The task is to pick out, from 12 crystals with the fluorite structure, one that has a density of 8.093 g/cm³ within 0.400 g/cm³. We calculate the density for a single candidate at a time with r2SCAN, run in VASP 6.6.1.

To guide the search, we use the mean atomic mass, which is already known for every candidate and is listed in the following table.

<table>
<tr><th>candidate</th><th>mean atomic mass (u)</th></tr>
<tr><td>CaF2</td><td>26</td></tr>
<tr><td>PtPb2</td><td>203</td></tr>
<tr><td>TiSi2</td><td>35</td></tr>
<tr><td>IrSn2</td><td>143</td></tr>
<tr><td>LaH2</td><td>47</td></tr>
<tr><td>HfSe2</td><td>112</td></tr>
<tr><td>CaCl2</td><td>37</td></tr>
<tr><td>CoSi2</td><td>38</td></tr>
<tr><td>CoGe2</td><td>68</td></tr>
<tr><td>SiO2</td><td>20</td></tr>
<tr><td>IrO2</td><td>75</td></tr>
<tr><td>MgF2</td><td>21</td></tr>
</table>

To choose among the candidates, we rely on earlier results for crystals with the fluorite structure. In those, a higher mean atomic mass has mostly been accompanied by a higher density.

Our first choice is CoSi2. Its density turns out to be 5.097 g/cm³. To bring the value up toward the target, we pick a crystal with a higher mean atomic mass, namely CoGe2 with 68 u. It yields 7.736 g/cm³. That is close enough to 8.093 g/cm³, which makes this crystal the one we wanted. We needed two runs to find it.